At which share of Hf replaced by Zr would the Debye temperature of Hf3AlN (Cmcm) come to 425.52 K, within 5.00 K? We answered this with PET-OMAD-S runs in UPET. The available runs covered 0, 33.3, 66.7, 83.3 and 100 % and no other settings.

A first run at 0 % gave 345.44 K. With the first run at one end of the range and its value too low, the remaining settings all lay on one side. We ran 33.3 % next and obtained 371.80 K. The previous step fell short, so 66.7 %, further along, came next. It gave 401.65 K. Following a straight line through the previous two runs to about 93 %, we ran at the nearest setting, 100 %, and obtained 451.26 K. From a straight line through the last two points, the target lay at about 83 %. The run at 83.3 %, the nearest setting, gave 424.59 K. It was within the tolerance, so the search stopped there.

For reference, the table gives every run in the order it was made.

```
share replaced (%)	elastic Debye temperature (K)
0	345.44
33.3	371.80
66.7	401.65
100	451.26
83.3	424.59
```